The goal is a Young's modulus of 77 GPa, with a tolerance of 10 GPa, among 12 crystals of space group Cm that contain nitrogen. We work through them one by one with MACE-MPA-0 calculations in MACE.

The table below lists the volume per atom for every candidate, taken from earlier calculations.

| candidate | volume per atom (Å³) |
|---|---|
| Zr2Hf3TiN6 | 11.56 |
| B5AsP2N2 | 9.82 |
| AlGa5N6 | 11.52 |
| ScAl3Ga2B2N8 | 9.94 |
| AlGa3Sb2N2 | 19.07 |
| Al4As2PN | 18.81 |
| AlGa3InAs4N | 21.61 |
| Al2Ga4P3N3 | 15.60 |
| Zr2Ta3NbN3 | 14.35 |
| AlGa2In3N6 | 13.56 |
| HfTaNbN3 | 11.05 |
| Al4GaInN6 | 11.62 |

The choice is guided by earlier results for crystals of space group Cm that contain nitrogen, in which a larger volume per atom mostly came with a lower Young's modulus.

So we try AlGa5N6 first, and the Young's modulus is 252 GPa.

Since that's too high, we look for a larger volume per atom. For Al4As2PN the volume per atom is 18.81 Å³, and the result is 83 GPa.

That meets the target of 77 GPa within the tolerance, so this crystal is the answer. The search took two runs.